# Picking a crystal with a set minimum direct gap from crystals with the wurtzite structure

Among 10 crystals with the wurtzite structure, we look for one with a minimum direct gap of 1.751 eV, within 0.300 eV, calculating each candidate separately with optB88-vdW in VASP. Earlier calculations give the mean nearest-neighbour distance for every candidate, as shown in the table.

```json
[
  {"candidate": "ZnS", "mean nearest-neighbour distance (Å)": 2.35},
  {"candidate": "InP", "mean nearest-neighbour distance (Å)": 2.58},
  {"candidate": "LiI", "mean nearest-neighbour distance (Å)": 2.76},
  {"candidate": "BeO", "mean nearest-neighbour distance (Å)": 1.65},
  {"candidate": "LiCl", "mean nearest-neighbour distance (Å)": 2.37},
  {"candidate": "SiC", "mean nearest-neighbour distance (Å)": 1.89},
  {"candidate": "GaN", "mean nearest-neighbour distance (Å)": 1.96},
  {"candidate": "SiGe", "mean nearest-neighbour distance (Å)": 2.42},
  {"candidate": "GeC", "mean nearest-neighbour distance (Å)": 2.01},
  {"candidate": "BN", "mean nearest-neighbour distance (Å)": 1.57}
]
```

Within crystals with the wurtzite structure, those with a larger mean nearest-neighbour distance have mostly shown a smaller minimum direct gap in earlier results, and this guides the search. First in line is SiC, with a calculated value of 4.081 eV. This is too high, so a crystal with a larger mean nearest-neighbour distance is tried next: ZnS, whose mean nearest-neighbour distance is 2.35 Å. It gives 2.017 eV. This is the crystal that was sought, and no further candidates need to be checked.